### Finding the strain along [010] under uniaxial stress that gives In3AsP2 (C222) a chosen volume per atom

At which strain along [010] under uniaxial stress does the volume per atom of In3AsP2 (C222) come to 27.067 Å³? The tolerance is 0.006 Å³. To answer this, I ran GFN1-xTB calculations in tblite. Results can be computed for 0, +0.5, +1 and +1.5 %, but not for any other setting.

The first calculation is at 0 %. The result is 27.027 Å³. So far the result is too low. Since stretching a crystal usually gives it more volume, the next setting should be +1 %. The run with +1 % gives 27.084 Å³. Following a straight line through the last two points, the target lies near +0.70 %. The next run is therefore at +0.5 %. It gives 27.056 Å³. No setting meets the target of 27.067 Å³. It falls between the results for +0.5 % and +1 %, which are neighbours. Both results miss the tolerance. The best choice is +0.5 %, which gives 27.056 Å³. Linear interpolation puts the target at about +0.70 %.